We want to find the biaxial strain in the (0001) plane at which the band gap of Rh2O3 (R-3c) comes to 0.41 eV, to within 0.01 eV, using PBE calculations in the unnamed plane-wave code. The setup allows runs at -0.8, 0, +0.8 and +1.6 % only, and nothing in between.

At 0 %, the starting point, the result is 0.57 eV.

This is too high. A single run says nothing about which way the value moves, so we tried -0.8 % as well and got 0.66 eV.

The last two runs define a straight line that crosses the target at about +1.42 %. At +1.6 %, the closest setting we can use, the result is 0.41 eV.

That result falls inside the tolerance, and the search ends after three runs.